## Finding the biaxial strain in the (001) plane that gives TiO2 (I4_1/amd) a chosen density

Sought: the biaxial strain in the (001) plane at which TiO2 (I4_1/amd) has a density of 3.75 g/cm³, within 0.01 g/cm³. Calculations with PBE in VASP. Runs are possible only at -2.4, -1.2, 0, +1.2 and +2.4 %.

Run 1 at -2.4 %: 3.82 g/cm³. As stretching a crystal usually lowers its density, a value that is too high points to -1.2 %. That run gives 3.80 g/cm³. Correct direction but too small a step. Run at 0 % gives 3.78 g/cm³. Right direction, not far enough. Next +1.2 %: 3.75 g/cm³. That matches 3.75 g/cm³ within tolerance, and the search stops here, after four runs.